# Screening of crystals that contain germanium for a chosen value of the longitudinal speed of sound

The aim is to find, among 15 crystals that contain germanium, one with a longitudinal speed of sound of 6.46 km/s to within 0.10 km/s. I compute the longitudinal speed of sound for one candidate at a time using WC in SIESTA. I use the known mean atomic mass of the candidates, given below, to guide the search.

```
candidate     structure  mean atomic mass (u)
Mg8SiGe3          Pm-3m                 36.70
Mg4SiGe          P4/mmm                 32.99
NaGe2         CdI2 type                 56.08
GeSn              P-3m1                 95.67
GeSn           wurtzite                 95.67
Mg2Ge      antifluorite                 40.41
SiGe3             P-4m2                 61.49
GeO2             P3_121                 34.88
MgGeN2              R3m                 31.24
HfGeO4            I-4m2                 52.52
ZnGeAs2           I-42d                 71.96
SiGe              P-6m2                 50.36
GeSn          NiAs type                 95.67
SiGe        zinc blende                 50.36
Mg8Si3Ge          Pm-3m                 29.28
```

Among crystals that contain germanium, a higher mean atomic mass has mostly gone with a lower longitudinal speed of sound in earlier results, and I rely on this to choose among the candidates.

The first candidate is NaGe2, for which I obtain 3.70 km/s. Too low. A crystal with a lower mean atomic mass comes next, namely Mg8Si3Ge at 29.28 u, which gives 7.36 km/s. The last two results, joined by a straight line, place the target at a mean atomic mass of roughly 35.87 u. I take Mg8SiGe3, whose mean atomic mass of 36.70 u is closest, and obtain 6.47 km/s. This crystal is the one sought, as its value is close enough to 6.46 km/s to meet the tolerance.